This section looks for the biaxial strain in the (001) plane that gives In2Ag2Te3Se (C2) a strain normal to the plane of 3.152 %, within 0.300 %. All runs use PET-MAD-S 1.6+D3(BJ) in UPET 0.3.1. Calculations are available only at -2.4, -1.2, +1.2 and +2.4 %.

A first calculation at +2.4 % yields −3.214 %. A result that is too low calls for a change of setting. The change is chosen because a crystal that is stretched in a plane usually gets thinner across it. −1.2 % is taken next. It yields 1.680 %. A linear estimate gives about −2.3 %. The run is made at −2.4 %, as close as the settings allow. The result is 3.160 %. The result matches the target of 3.152 % within the tolerance. No further run is needed.